Calculations with r2SCAN in VASP were used to find the biaxial strain in the (10-10) plane giving LuOs3B2 (P6/mmm) a density of 15.840 g/cm³, within 0.030 g/cm³. No runs were possible between or beyond the listed settings, which were -1.6, -0.8, 0, +0.8 and +1.6 %.

The first run, at +0.8 %, gave 15.991 g/cm³.

The value so far was too high. Since stretching a crystal usually lowers its density, the next run used +1.6 %, which gave 15.856 g/cm³.

That met the target of 15.840 g/cm³ within the tolerance, so the search stopped.